## Dependence of the mean nearest-neighbour distance of Nb2WMoS8 (single layer) on biaxial strain in its plane

This search addresses the biaxial strain in its plane at which Nb2WMoS8 (single layer) attains a mean nearest-neighbour distance of 2.4446 Å (tolerance 0.0007 Å), using Quantum ESPRESSO at the PBE level. Runs could be performed at -1, -0.5, 0, +0.5 and +1 % only.

The search is started at 0 %, where 2.4395 Å is obtained. The current value was too low. Given that stretching a crystal usually moves its atoms apart, a run at +0.5 % was carried out, and 2.4429 Å was found. The change was in the correct direction yet insufficient. A run further along, at +1 %, yields 2.4464 Å. No setting meets the tolerance. The neighbouring settings +0.5 % and +1 % give results either side of the target of 2.4446 Å, but neither lies close enough. The nearer is +0.5 %, with 2.4429 Å, and a straight line between the two results reaches 2.4446 Å at about +0.74 %.

A complete list of the runs, in order of execution, is provided in the following table.

| strain (%) | mean nearest-neighbour distance (Å) |
|---|---|
| 0 | 2.4395 |
| 0.5 | 2.4429 |
| 1 | 2.4464 |